A crystal with a minimum direct gap of 0.75 eV within 0.09 eV is sought among 11 crystals of three elements. The calculations, performed one candidate at a time, employ r2SCAN in VASP 6.6.1.

For each candidate, the formation energy has been determined in earlier calculations. These values are collected below.

```
candidate	formation energy (eV/atom)
GaAlP2 (Pmn2_1)	-0.6307
K2PtI6 (Fm-3m)	-1.0333
Li7BiO6 (R3)	-1.8671
Al2Sn2O7 (C2/m)	-2.2178
Zn6Te5O (P31m)	-0.6517
Zr3Si3N8 (R3)	-1.3363
Ca4Te3Se (P-4m2)	-1.7460
Al6PN5 (Cm)	-1.3275
Al3Ga4Sb7 (R3m)	-0.2362
GaTlSe2 (I4/mcm)	-0.6807
Sn2AsP (R3m)	-0.0017
```

For crystals of three elements, prior data suggest that the formation energy and the minimum direct gap move in opposite directions: a higher formation energy mostly coincides with a smaller minimum direct gap. This relation is used to guide the search. The initial candidate, Li7BiO6, returns a minimum direct gap of 2.79 eV. The value lies above the target. The next candidate, Al3Ga4Sb7, has a higher formation energy of −0.2362 eV/atom and gives 0.72 eV. With this result, the desired crystal has been found after two runs in total.